An electron affinity of 5.07 eV, within 0.05 eV, is sought among 9 films that contain phosphorus. For this purpose, the candidates are calculated individually with CP2K 2026.2 at the PBE+D3(BJ) level. Structural relaxation was carried out with PBEsol before the calculations reported here.

For each candidate, the band gap has been obtained in earlier calculations. These values are collected in the table below.

```
candidate         crystal structure   film  band gap (eV)
In5As2P3(100)                 I-4m2  8.4 Å            1.1
GaInSbP(11-20)                  R3m  8.4 Å            0.9
Al4InP5(11-20)                  R3m  5.9 Å            0.5
BP(110)                 zinc blende  9.6 Å            0.5
In5SbAs3P(11-20)                R3m  8.7 Å            0.9
AlGa4AsP4(100)                 Imm2  5.8 Å            0.3
Ga3In2As4P(100)               I-4m2  4.1 Å            1.3
AlBPN(010)                       Cm  7.7 Å            0.4
GaP(110)                zinc blende  9.6 Å            0.9
```

Earlier results for films that contain phosphorus show that those with a larger band gap mostly have a smaller electron affinity. This was used to guide the choice of candidates. For Ga3In2As4P(100), the first candidate, the electron affinity is calculated to be 3.83 eV. A crystal with a smaller band gap is required because the result lies below the target. BP(110), with a band gap of 0.5 eV, is calculated next and gives 5.10 eV. As this value lies within the tolerance of the target, the search among the crystals was concluded with this candidate.